# Screening point defects in crystals that contain arsenic by maximum gap near the Fermi level

Among 10 point defects in crystals that contain arsenic, we look for one with a maximum gap near the Fermi level of 0.280 eV ± 0.030 eV. Candidates are calculated one by one with PBE+D3(BJ) in VASP 6.6.1. Each candidate's distance to the site's neighbours, as found in earlier calculations, is given in the table.

```
candidate     crystal structure                      defect  mean distance to neighbours (Å)
VAsO5                    Pmn2_1  Mo-doped, cell of 28 atoms                            1.910
As2Se3                     C2/m   S-doped, cell of 30 atoms                            2.506
AsPN2F4                      Cm  Si-doped, cell of 24 atoms                            2.365
Sb2As2Te3Se3                R3m   I-doped, cell of 30 atoms                            3.116
ScAsTeSe2                   R3m   I-doped, cell of 35 atoms                            2.946
Hg3AsSe4I                P6_3mc  Sb-doped, cell of 36 atoms                            2.755
AlAsSe2S2                   P-4  Ge-doped, cell of 24 atoms                            2.317
As4P3Cl3                     Pc  Sb-doped, cell of 40 atoms                            2.662
Al3AsP2                    P3m1  Se-doped, cell of 48 atoms                            2.523
GaAlAs2                   P-4m2  Cd-doped, cell of 32 atoms                            2.587
```

Since earlier results for point defects in crystals that contain arsenic mostly pair a larger distance to the site's neighbours with a smaller maximum gap near the Fermi level, the search is guided by the distance to the site's neighbours.

The search starts with S-doped As2Se3, which gives 0.608 eV.

To lower the result, the next crystal has a larger distance to the site's neighbours: Sb-doped Hg3AsSe4I, 2.755 Å, giving 0.305 eV.

That is the crystal we were looking for, found after two runs.